# Finding the biaxial strain in the (001) plane that gives AlInPt (half-Heusler) a desired minimum optical phonon frequency

Suppose we need the minimum optical phonon frequency of AlInPt (half-Heusler) to be 147 cm⁻¹, within 1 cm⁻¹. Calculations with PBEsol in VASP 6.6.1 tell us which biaxial strain in the (001) plane achieves this. Calculations are available only at the following settings: 0, +1.2, +2.4 and +3.6 %.

At 0 %, the first run gives 164 cm⁻¹.

Starting at the limit of the range, the first run gave too high a value. The remaining settings all lie on one side of it. Of these, +2.4 % comes next. Its run gives 153 cm⁻¹.

Drawing a straight line through the two most recent results, the target lies at roughly +3.7 %. At the nearest setting, +3.6 %, the result is 147 cm⁻¹.

This is within the tolerance, so the search ends here after three runs.